The question was at which strain along [111] under uniaxial stress the density of ZnAu (CsCl type) came to 14.225 g/cm³, within 0.006 g/cm³. This was answered by PBEsol calculations in VASP. The runs were limited to -0.5, 0, +0.5 and +1 %. No other settings were possible.

First run at 0 %: 14.214 g/cm³.

Since the value was too low and stretching a crystal usually lowers its density, the setting was moved to -0.5 %. That run gave 14.243 g/cm³. The search stopped without success. Runs at the neighbouring settings -0.5 % and 0 % fell on either side of the target, 14.225 g/cm³, both outside the tolerance. 0 % was the closer, with 14.214 g/cm³. By linear interpolation the target corresponded to about -0.19 %.